We ask which of 11 crystals that contain nitrogen has a minimum direct gap of 1.61 eV, within 0.09 eV. We compute the minimum direct gap for one candidate at a time with revPBE in GPAW. Structural relaxation preceded these calculations and used PBEsol.

We list the candidates together with their known mean atomic masses.

<table>
<tr><th>candidate</th><th>structure</th><th>mean atomic mass (u)</th></tr>
<tr><td>Al4GaInN6</td><td>Cm</td><td>31</td></tr>
<tr><td>LuCuIN</td><td>P3m1</td><td>95</td></tr>
<tr><td>YScGaN3</td><td>Imm2</td><td>41</td></tr>
<tr><td>SnH5CBr3N2</td><td>Amm2</td><td>34</td></tr>
<tr><td>AlN</td><td>zinc blende</td><td>20</td></tr>
<tr><td>ZnGeN2</td><td>P2_1/c</td><td>42</td></tr>
<tr><td>Si2GeN4</td><td>Imma</td><td>26</td></tr>
<tr><td>Sc2GaN3</td><td>Immm</td><td>34</td></tr>
<tr><td>ScAl2GaN4</td><td>Pm</td><td>28</td></tr>
<tr><td>SnH5CN2Cl3</td><td>Amm2</td><td>23</td></tr>
<tr><td>Y6AlGaN8</td><td>P3m1</td><td>46</td></tr>
</table>

The choice of candidates follows a trend in earlier results for crystals that contain nitrogen. There, a higher mean atomic mass mostly comes with a smaller minimum direct gap.

Y6AlGaN8 is calculated first. The result is 1.21 eV. Since the value is below the target, we try YScGaN3, with a lower mean atomic mass of 41 u. This gives 1.69 eV. The target, 1.61 eV, is thus met by this crystal. In total the search took two runs.